**A crystal with a given Young's modulus among crystals of space group Cm**

Among 11 crystals of space group Cm, one with a Young's modulus of 104.89 GPa (tolerance 8.00 GPa) is sought. Each candidate is calculated in turn with PET-OMAD-S in UPET. Mean nearest-neighbour distance for each candidate, from earlier calculations:

| candidate | mean nearest-neighbour distance (Å) |
|---|---|
| AlGa2InAs2N2 | 2.1090 |
| Al2GaIn2As4P | 2.4606 |
| Al3In3As2P4 | 2.4208 |
| CdPbSe2 | 2.8716 |
| Li3V3SeS5 | 2.3570 |
| Si4GeSnC4 | 1.9591 |
| Al2B4Sb2As3P | 2.1629 |
| SiGeSnN4 | 1.9036 |
| NbAsP | 2.5162 |
| ScSbTe2S | 2.7383 |
| AlIn4As5 | 2.5646 |

For crystals of space group Cm, earlier results link a larger mean nearest-neighbour distance mostly to a lower Young's modulus. The next candidate is picked accordingly. Al2GaIn2As4P comes first and yields 80.83 GPa. Below the target, so a smaller mean nearest-neighbour distance is needed: Al3In3As2P4, at 2.4208 Å, gives 84.56 GPa. The result is too low. Li3V3SeS5, with the smaller mean nearest-neighbour distance of 2.3570 Å, follows and gives 108.24 GPa. The result meets 104.89 GPa within the tolerance, and this crystal is the one looked for.